Dependence of the density of NaInSe2 (R-3m) on biaxial strain in the (0001) plane

The aim was to find the biaxial strain in the (0001) plane for which the density of NaInSe2 (R-3m) equals 5.027 g/cm³ within 0.010 g/cm³. All runs used PBEsol in GPAW. Calculations are available only at the following settings: 0, +1.2, +2.4 and +3.6 %.

The search started at 0 % with a result of 5.179 g/cm³. It is known that stretching a crystal usually lowers its density. As the value so far was too high, the search moved to +2.4 %, where the result was 5.029 g/cm³. This agrees with the target of 5.027 g/cm³ within the tolerance, and the search ends after two runs.